### Target work function within sheets that contain bromine

Which of these 12 sheets that contain bromine has a work function of 4.03 eV, give or take 0.06 eV? We work through them one by one with PBE+D3(BJ) runs in GPAW.

Each candidate's mean nearest-neighbour distance is known from previous calculations and listed below.

```json
[
  {"candidate": "TiBrO", "form": "2 layers", "mean nearest-neighbour distance (Å)": 2.180},
  {"candidate": "TiPBr", "form": "single layer", "mean nearest-neighbour distance (Å)": 2.479},
  {"candidate": "Ta3Br8", "form": "single layer", "mean nearest-neighbour distance (Å)": 2.630},
  {"candidate": "ZrPbPBr", "form": "2 layers", "mean nearest-neighbour distance (Å)": 2.659},
  {"candidate": "Nb3Br8", "form": "3 layers", "mean nearest-neighbour distance (Å)": 2.621},
  {"candidate": "ZrHfAs2Br2", "form": "2 layers", "mean nearest-neighbour distance (Å)": 2.676},
  {"candidate": "ZrTiAs2Br2", "form": "single layer", "mean nearest-neighbour distance (Å)": 2.586},
  {"candidate": "WAsBr", "form": "single layer", "mean nearest-neighbour distance (Å)": 2.605},
  {"candidate": "YCBr", "form": "single layer", "mean nearest-neighbour distance (Å)": 2.174},
  {"candidate": "LaBr2", "form": "2 layers", "mean nearest-neighbour distance (Å)": 3.039},
  {"candidate": "TiBr3", "form": "2 layers", "mean nearest-neighbour distance (Å)": 2.545},
  {"candidate": "GaCBr", "form": "single layer", "mean nearest-neighbour distance (Å)": 2.076}
]
```

Among sheets that contain bromine, a larger mean nearest-neighbour distance mostly goes with a smaller work function in earlier results. We use that to guide the choice. The first run is TiBrO, giving 4.77 eV. Since the value exceeds the target, the next candidate is ZrTiAs2Br2, whose mean nearest-neighbour distance is larger at 2.586 Å. Its result is 4.86 eV. Not what the rule of thumb predicted: ZrTiAs2Br2 is further off. Mean nearest-neighbour distance isn't everything here. On to the next. Since the value exceeds the target, the next candidate is LaBr2, whose mean nearest-neighbour distance is larger at 3.039 Å. Its result is 4.05 eV. So this crystal is the one the search was after. Done after three runs.